Matching a target minimum direct gap within a set of crystals of four elements

Among 11 crystals of four elements, one with a minimum direct gap of 2.11 eV ± 0.10 eV is sought. Each candidate is calculated in turn, using PW91 in Quantum ESPRESSO. The calculations use structures relaxed earlier with PBEsol. The mean atomic mass of each candidate is already known:

\begin{tabular}{lrr}
\hline
candidate & structure & mean atomic mass (u) \\
\hline
Ba2NbBiO6 & Pmm2 & 67.3 \\
KLiBi2O6 & R32 & 56.0 \\
Al2Ga2SbAs3 & Fmm2 & 67.5 \\
KScTi2O6 & I-42m & 27.6 \\
YGaIn2N4 & I-4 & 55.5 \\
MgAlGaO4 & R3m & 26.4 \\
Sr2TaBiO6 & Pmm2 & 66.1 \\
LiNbZnO4 & P4\_122 & 32.7 \\
AlInAsP & Pmm2 & 61.9 \\
MgPbSeS & R3m & 85.6 \\
HfAl2PbO6 & P4/mmm & 53.6 \\
\hline
\end{tabular}

Earlier results for crystals of four elements show that those with a higher mean atomic mass mostly have a smaller minimum direct gap. This guides the choice of candidates.

1. Candidate 1, Al2Ga2SbAs3: minimum direct gap 0.70 eV.
2. The value is too low. LiNbZnO4, with a lower mean atomic mass of 32.7 u, comes next and gives 3.09 eV.
3. From a straight line through the last two points, the target corresponds to a mean atomic mass of about 47.0 u. HfAl2PbO6, at 53.6 u, comes nearest among those left and yields 3.12 eV.
4. Against the rule of thumb, HfAl2PbO6 lies further from the target. So mean atomic mass does not decide alone. The search goes on. A candidate with a higher mean atomic mass should bring the value down. The next one is Sr2TaBiO6, whose mean atomic mass is 66.1 u, and it gives 2.16 eV.

This crystal matches the target of 2.11 eV. The search ends after four runs.